# Selecting one of the molybdenum-doped crystals by gap between filled and empty levels

This section records a search among 10 molybdenum-doped crystals for one with a gap between filled and empty levels of 3.971 eV, within 0.100 eV. Each candidate was calculated in turn with HSE06 in the unnamed plane-wave code.

The table below lists the distance to the site's neighbours of each candidate, taken from earlier calculations.

| candidate | crystal structure | defect | mean distance to neighbours (Å) |
|---|---|---|---|
| MgTe | wurtzite | Mo-doped, cell of 48 atoms | 2.8121 |
| Cu2ZnSnSe4 | I-4 | Mo-doped, cell of 32 atoms | 2.4431 |
| ZnSnP2 | I-42d | Mo-doped, cell of 40 atoms | 2.3762 |
| Si2N2O | Cmc2_1 | Mo-doped, cell of 60 atoms | 1.9302 |
| SnS2 | Fd-3m | Mo-doped, cell of 48 atoms | 2.4614 |
| ZnTe | zinc blende | Mo-doped, cell of 32 atoms | 2.6634 |
| Al2O3 | R-3c | Mo-doped, cell of 40 atoms | 2.0606 |
| ZnS | zinc blende | Mo-doped, cell of 32 atoms | 2.3658 |
| ZnWO4 | P2/c | Mo-doped, cell of 24 atoms | 1.9356 |
| Bi2SeO2 | I4/mmm | Mo-doped, cell of 25 atoms | 2.1270 |

For molybdenum-doped crystals, earlier results indicate that a larger distance to the site's neighbours mostly goes with a smaller value of gap between filled and empty levels, and I chose the candidates with this in mind. My first calculation was for Mo-doped ZnTe. The result is 1.492 eV. Since the result is too low, the next candidate has a smaller distance to the site's neighbours. I chose Mo-doped Al2O3 (2.0606 Å), which gives 4.020 eV. This meets the target: Mo-doped Al2O3 gives 4.020 eV, after two runs in all.